The question is which of 10 crystals of the CsCl type reaches a lattice parameter a of 2.8668 Å, within 0.0200 Å. We answer it by calculating one candidate after the other with BEEF-vdW in VASP. Before any calculation, we already know the mean atomic mass of each candidate, as listed below.

| candidate | mean atomic mass (u) |
|---|---|
| NiAu | 128 |
| FeSn | 87 |
| VRe | 119 |
| AuPd | 152 |
| PbTe | 167 |
| AlFe | 41 |
| VW | 117 |
| VMo | 73 |
| AuPt | 196 |
| FeCo | 57 |

For crystals of the CsCl type, earlier results suggest that mean atomic mass and lattice parameter a mostly rise together. A candidate with a higher mean atomic mass is therefore likely to have a larger lattice parameter a, and we choose accordingly.

1. First we calculate FeSn and find 3.1376 Å.
2. The value lies above the target. Moving to a lower mean atomic mass, we calculate AlFe, whose mean atomic mass is 41 u, and get 2.8769 Å.

The search is finished, since this crystal comes close enough to 2.8668 Å. It took two runs.